We search 9 sheets that contain aluminium for one with an electron affinity of 1.38 eV. A deviation of up to 0.10 eV is accepted. Each candidate is calculated in turn with r2SCAN+D3(BJ) in VASP. Earlier calculations give the band gap of each candidate. The table lists them.

```
candidate,form,band gap (eV)
AlIn2Se3,2 layers,2.0
Mg2Al2Se5,single layer,2.0
AlClO,3 layers,6.8
AlSe,5 layers,1.6
ScAlCl6,single layer,4.4
AlHO2,single layer,5.0
AlTe,single layer,2.2
MgAl2H8,3 layers,5.3
AlCl3,3 layers,6.0
```

Earlier results for sheets that contain aluminium show a pattern. Those with a larger band gap mostly have a smaller electron affinity. This guides our choice among them. We start with ScAlCl6. The calculation gives 4.01 eV. The result is too high. The search moves to a larger band gap. The next candidate is AlClO, at 6.8 eV. It yields 1.38 eV. This crystal meets the target within the tolerance. No further candidates are needed.